## Screening zirconium vacancies for a given defect formation energy

This section describes a search among 16 zirconium vacancies for a defect formation energy of 6.42 eV, within a tolerance of 0.30 eV. Each candidate was calculated in turn with SevenNet-l3i5 as implemented in SevenNet 0.13.0.

For each candidate, the outward shift of the neighbours is already known from earlier calculations, as listed below.

| candidate | crystal structure | defect | mean outward shift of neighbours (Å) |
|---|---|---|---|
| Zr2SN2 | P6_3/mmc | Zr vacancy, cell of 39 atoms | 0.18 |
| ZrAlWC | P-6m2 | Zr vacancy, cell of 31 atoms | 0.00 |
| ZrCo2 | cubic Laves | Zr vacancy, cell of 23 atoms | -0.06 |
| ZrN | NiAs type | Zr vacancy, cell of 35 atoms | 0.12 |
| Zr2As3Se | P4mm | Zr vacancy (next to 8 As and 1 Se), cell of 23 atoms | -0.05 |
| ZrTa5C6 | P-3m1 | Zr vacancy, cell of 47 atoms | 0.04 |
| Zr2Hf3N5 | R-3m | Zr vacancy, cell of 29 atoms | 0.10 |
| ZrSO | P4/nmm | Zr vacancy, cell of 23 atoms | 0.22 |
| ZrO2 | Pca2_1 | Zr vacancy, cell of 23 atoms | 0.26 |
| ZrV2 | cubic Laves | Zr vacancy, cell of 23 atoms | 0.08 |
| Sc3ZrN4 | Pm-3m | Zr vacancy, cell of 31 atoms | 0.12 |
| ZrSi2 | Cmcm | Zr vacancy, cell of 29 atoms | -0.15 |
| ZrC | zinc blende | Zr vacancy, cell of 31 atoms | 0.54 |
| Zr2HfCN2 | P-3m1 | Zr vacancy, cell of 23 atoms | 0.08 |
| Zr3NbN4 | Cmmm | Zr vacancy (site 1 of 2), cell of 31 atoms | 0.09 |
| ZrSi | Cmcm | Zr vacancy, cell of 23 atoms | -0.05 |

Earlier results for zirconium vacancies show that those with a larger outward shift of the neighbours mostly have a higher defect formation energy. We use this to guide the choice of candidates.

For the first candidate, the Zr vacancy in ZrN, the calculation yields a defect formation energy of 0.30 eV. The result falls short of the target, which points to a crystal with a larger outward shift of the neighbours. For the Zr vacancy in ZrC, with 0.54 Å, the value is 6.44 eV. The search is complete: this is the crystal being looked for.